At which biaxial strain in the (100) plane does Zr2TeN (Pmm2) attain a strain normal to the plane of -1.041 %, within 0.200 %? PBE calculations in VASP address this. The accessible settings are limited to -3, -1.5, +1.5 and +3 %.

We start at -1.5 % and obtain 0.529 %. Because a crystal that is stretched in a plane usually gets thinner across it, a result that is too high points to +1.5 % as the next setting. This run gives -0.484 %. A straight line through the last two runs reaches the target near +3.1 %. The nearest available setting, +3 %, gives -1.680 %. Between the adjacent settings +1.5 % and +3 %, the results enclose the target of -1.041 %. Neither lies within the tolerance, however. The best available setting is +1.5 %, giving -0.484 %. A linear estimate puts the target at roughly +2.2 %.